### Which of the crystals of four elements has the wanted band gap

Search over 14 crystals of four elements for a band gap of 2.827 eV, within 0.100 eV. Method: MS2. Program: GPAW 26.7.0. One candidate per run. Geometries were not relaxed here. They were taken from a relaxation with r2SCAN.

The mean atomic mass is known for all candidates and is given here.

| candidate | structure | mean atomic mass (u) |
|---|---|---|
| AlGaIn2P4 | P-42m | 56.3 |
| ZnIn4CdO8 | F-43m | 54.6 |
| NbW2Si4Ge2 | C2/m | 79.8 |
| Rb2Pt3Se2S2 | Cmmm | 108.7 |
| SrPt2BiP | I4mm | 143.5 |
| SrHfAl2O6 | I-42m | 41.6 |
| Ba2Li2CS | P-6m2 | 55.4 |
| Al3In2Sb2P3 | Cm | 64.7 |
| Rb8SiGeO8 | P1 | 50.7 |
| TaPb2BiO6 | Pmm2 | 90.0 |
| AgAu2PSe4 | I-42m | 106.1 |
| BaHfGe2Cl | Cc | 99.3 |
| Al2CuAgTe4 | Aem2 | 92.0 |
| K2GeSnCl6 | Pm | 48.2 |

For crystals of four elements, earlier results indicate that the band gap is mostly smaller where the mean atomic mass is higher. The search uses this to decide which candidate to try.

Al2CuAgTe4 is calculated first. It gives 0.557 eV.

The result is below the target. SrHfAl2O6 has a lower mean atomic mass (41.6 u) and is tried next. It gives 3.478 eV.

A linear estimate from the last two results gives a mean atomic mass of about 52.8 u. The nearest candidate left is ZnIn4CdO8 (54.6 u). Result: 1.269 eV.

Linear estimate: a mean atomic mass of about 45.4 u. Nearest remaining candidate: K2GeSnCl6, with 48.2 u. Result: 3.230 eV.

A straight line through the last two results puts the target at a mean atomic mass of about 49.5 u. Of the candidates left, Rb8SiGeO8 comes nearest, with 50.7 u. It gives 2.882 eV.

This crystal meets the target. Done.